**Tuning the lattice parameter a of CoNiSi4 (P4/mmm) by share of Si replaced by Ge**

Looking for the share of Si replaced by Ge that gives CoNiSi4 (P4/mmm) a lattice parameter a of 3.806 Å (within 0.002 Å). Using SevenNet-l3i5 in SevenNet 0.13.0. The available settings are 0, 6.25, 12.5 and 25 %. Nothing in between can be run.

Initial setting 25 %. Got 3.853 Å. Too high at the first run, which sat at the edge of the settings. So we can only go one way. The next run uses 12.5 %. Result: 3.827 Å. By a straight line through the last two points, the target lies at about 2.4 %. The run at 0 %, the closest setting available, gives 3.805 Å. This is within the tolerance of the target. The search ends.